This record follows a search through 9 crystals of space group Cm that contain selenium for a band gap of 0.289 eV, within 0.060 eV. Each candidate is calculated in turn with r2SCAN+D3(BJ), using GPAW 26.7.0.

The table below lists the mean nearest-neighbour distance of each candidate, taken from earlier calculations.

```
candidate   mean nearest-neighbour distance (Å)
ZrSnSe2S2                                  2.60
GaIn5Se6                                   2.59
Sb4Te5Se                                   2.95
Ga2In2SeS3                                 2.39
Hf2TeSeS2                                  2.61
Mo2SeS3                                    2.42
Ga4Se3S                                    2.41
ReMoSe4                                    2.50
Zr2TiSe5S                                  2.58
```

The choice is guided by what earlier results show for crystals of space group Cm that contain selenium: where the mean nearest-neighbour distance is larger, the band gap is mostly smaller.

We start with Ga2In2SeS3. Its band gap is 1.406 eV. The result lies above the target, so the search moves to a larger mean nearest-neighbour distance. Hf2TeSeS2, at 2.61 Å, gives 0.000 eV. A straight line through the two latest results meets the target at a mean nearest-neighbour distance of about 2.56 Å, so the next candidate is Zr2TiSe5S, at 2.58 Å. It yields 0.335 eV. This crystal is the one the search was for. It took three runs to find it.